Searching among crystals of three elements for a chosen band gap

We look for a crystal with a band gap of 1.8 eV, within 0.1 eV, among 12 crystals of three elements, calculating one candidate after another with TPSSh in VASP. The crystal structures had already been relaxed with HSE06 before these calculations were made.

What we do know beforehand is the mean atomic mass of every candidate, as follows.

```
candidate  structure  mean atomic mass (u)
AuIrS2          R-3m                 113.3
GaAgO2      P6_3/mmc                  52.4
SiC2N4         Pn-3m                  15.4
AlAgO2      P6_3/mmc                  41.7
AuIrSe2         R-3m                 136.8
K3SbO4         P-43n                  37.9
K5Li3O4        P-43m                  23.4
KLi7O4         P-43m                  12.6
ZrZnO3        I4/mcm                  40.9
AuIrTe2         R-3m                 161.1
Si2SnO6         C222                  30.1
SrZrO3        I4/mcm                  45.4
```

Earlier results for crystals of three elements show that those with a higher mean atomic mass mostly have a smaller band gap, which helps to guide the choice. Beginning with SiC2N4, we obtain a band gap of 5.3 eV. To bring the value down, the next choice has a higher mean atomic mass: AuIrS2, at 113.3 u, giving 1.8 eV. This is the crystal being sought, so the search ends here.